The task: find the biaxial strain in the (0001) plane at which YCu5 (P6/mmm) has a volume per atom of 14.34 Å³, give or take 0.01 Å³. Calculations with r2SCAN, run in VASP 6.6.1, will answer it. Before you choose, check which settings are available. The calculations exist only for -1.5, -1, -0.5 and 0 %.

At -0.5 %, the first run comes out at 14.50 Å³. So far the value is too high. Since stretching a crystal usually gives it more volume, the next setting should lie on the side this points to, so we try -1 %. It gives 14.42 Å³. Using a straight line through the two latest results, the estimate is about -1.50 %. The closest setting we can use is -1.5 %, and it yields 14.34 Å³. That is within the tolerance of the target, so the search is finished.